# Tuning the film height of SnSeS (single layer) by biaxial strain in its plane

A series of MACE-MPA-0 calculations in MACE 0.3.16 was undertaken to establish the biaxial strain in its plane at which the film height of SnSeS (single layer) lies within 0.01 Å of 2.95 Å. It should be noted that results can be obtained only at 0, +1.2, +2.4 and +4.8 %.

The initial run was made at 0 % and produced 3.05 Å. The first run used the setting at one end of the range, and its value came out too high. That leaves only the settings on one side, so +2.4 % is tried next. It gives 3.00 Å.

A linear estimate from the last two results places the target at about +4.8 %. The run was made at +4.8 %, the closest setting available, and yielded 2.95 Å. The result is within the tolerance, so no further runs are required.

The following table records each of these runs in the sequence in which it was performed.

| strain (%) | height (Å) |
|---|---|
| 0 | 3.05 |
| 2.4 | 3.00 |
| 4.8 | 2.95 |